## Tuning the transverse strain of BaSrHfTiO6 (Cm) by strain along [001] under uniaxial stress

Search for the strain along [001] under uniaxial stress that brings the transverse strain of BaSrHfTiO6 (Cm) to −0.317 %, within 0.060 %, using PBE calculations in VASP. Only -2, -1, +1 and +2 % can be run, and nothing else is available.

At −1 % the result is 0.263 %. As the value is too high and a crystal that is stretched in one direction usually shrinks across it, the search moves to +1 %. This gives −0.318 %. That meets the target of −0.317 % within tolerance. No further runs needed.